**Finding the strain along [11-20] under uniaxial stress that gives Bi5Sb3 (R3m) a target transverse strain**

For Bi5Sb3 (R3m), we search for the strain along [11-20] under uniaxial stress that gives a transverse strain of -0.30 % within 0.06 %, using r2SCAN+D4 in the unnamed code. A run is possible at -1.6, -0.8, +0.8 and +1.6 %, and at no setting in between or beyond.

Starting at +1.6 %, the calculation gives -0.59 %. The value so far is too low. Since a crystal that is stretched in one direction usually shrinks across it, the search moves to -0.8 %, which gives 0.31 %. A linear estimate from the last two runs puts the target near +0.83 %. We run at +0.8 %, the closest setting available, and obtain -0.30 %. This value falls within the tolerance of the target, so the search ends here after three runs.